# Finding the share of Ni replaced by Pd that gives Ni3Sn4 (C2/m) the wanted lattice parameter a

At which share of Ni replaced by Pd does the lattice parameter a of Ni3Sn4 (C2/m) reach 4.0294 Å, within 0.0080 Å? To answer this, we ran PBEsol calculations in the unnamed code. Keep in mind that results exist only at 0, 33.3, 66.7, 83.3 and 100 %.

A first calculation at 66.7 % comes out at 4.1498 Å. Too high so far. To see which way the value moves, we add a run at 0 %, which gives 4.0326 Å. It is within the tolerance, so the search is done after two runs.